Finding a target Fermi velocity among crystals that contain scandium

The goal is to find, among 10 crystals that contain scandium, one with a Fermi velocity of 7.1 ×10⁵ m/s ± 0.2 ×10⁵ m/s. Each candidate is calculated with LDA in Quantum ESPRESSO 7.5. For each candidate, the volume per atom is already known from previous calculations:

\begin{tabular}{lrr}
\hline
candidate & structure & volume per atom (Å³) \\
\hline
MgScAu2 & Heusler & 17.4 \\
SrMgScCd & P4mm & 25.7 \\
ScH2 & fluorite & 8.6 \\
ScAlAu2 & Heusler & 16.7 \\
ScInGeS & P3m1 & 23.3 \\
La2ScV & Pmm2 & 24.3 \\
ScCuSn & half-Heusler & 18.6 \\
ScSb & rock salt & 23.6 \\
Li2ScTa & Pmm2 & 17.7 \\
MgSc & CsCl type & 21.6 \\
\hline
\end{tabular}

For crystals that contain scandium, earlier results link a larger volume per atom to a lower Fermi velocity in most cases. This trend guides which candidate is tried next. First, SrMgScCd is calculated, giving a Fermi velocity of 2.9 ×10⁵ m/s. Since the value is too low, we choose ScAlAu2, whose volume per atom is smaller at 16.7 Å³. The result is 7.0 ×10⁵ m/s. This is the crystal the search was looking for.